## Pressure as a means of setting the mean nearest-neighbour distance of AlB2N3 (Cmc2_1)

We determine the pressure at which the mean nearest-neighbour distance of AlB2N3 (Cmc2_1) reaches 1.6035 Å to within 0.0010 Å, using r2SCAN calculations performed with VASP. The set of settings at which runs were possible comprises 0, 4, 8, 12 and 16 GPa and no others.

An initial calculation at 0 GPa yields 1.6088 Å. The value obtained so far is too high. Since pressure usually brings the atoms closer together, the next run used 4 GPa, which gave 1.6035 Å. With this result inside the tolerance, the search is complete after two runs in total.